At what share of Se replaced by Te does the mean nearest-neighbour distance of GeSn2Se6 (single layer) equal 2.7746 Å to within 0.0100 Å? This is determined by LDA calculations in CP2K 2026.2. Calculations are available only at the following settings: 0, 16.7, 66.7, 83.3 and 100 %.

The first run, at 0 %, gives 2.6056 Å. An extreme setting was used first and gave a value below the target. The search is thus confined to the settings on the opposite side, of which 66.7 % is taken next. It yields 2.7306 Å. From the last two runs a linear estimate gives about 90 %, so the next run is at 83.3 %, the nearest setting to it. It returns 2.7810 Å. The deviation from 2.7746 Å is within the tolerance. The search is complete after three runs.